The task is to find, among 8 crystals of space group P-31m that contain oxygen, one with a c-axis lattice thermal conductivity at 300 K of 5.27 W/(m K) within 0.10 W/(m K). The c-axis lattice thermal conductivity at 300 K is calculated with PET-OMat-S in UPET, candidate by candidate.

The candidates and their known mean atomic masses are listed below.

```
candidate,mean atomic mass (u)
SrBi2O6,66.84
PbSb2O6,60.75
CaAs2O6,31.77
CdSb2O6,50.21
HgAs2O6,49.60
CdAs2O6,39.81
SrSb2O6,47.46
CaSb2O6,42.18
```

In earlier results for crystals of space group P-31m that contain oxygen, the c-axis lattice thermal conductivity at 300 K is mostly lower where the mean atomic mass is higher. This is used to pick candidates.

CdSb2O6 comes first and gives 3.83 W/(m K). This is too low, so next is a crystal with a lower mean atomic mass: CaAs2O6, with 31.77 u. It gives 5.54 W/(m K). Since the value is too high, we pick CdAs2O6, whose mean atomic mass is higher at 39.81 u. The result is 4.32 W/(m K). The search has ended without a match. The results so far and the search rule put the wanted mean atomic mass between 31.77 u and 39.81 u, but no untried candidate falls in that range. The closest result came from CaAs2O6, with 5.54 W/(m K).